Finding the pressure that gives Cd2TeO (P3m1) the volume per atom we want

Our task is to find the pressure at which Cd2TeO (P3m1) has a volume per atom of 25.470 Å³, within 0.090 Å³. We shall do this by running PBE calculations in VASP. Each calculation has to use one of the settings listed here: 0, 1, 2 and 4 GPa.

The first run, at 2 GPa, gives 24.392 Å³.

So far the value is too low. Since pressure lowers the volume per atom, the next setting to try is 0 GPa, which gives 25.410 Å³.

That falls within the tolerance, and the search is complete.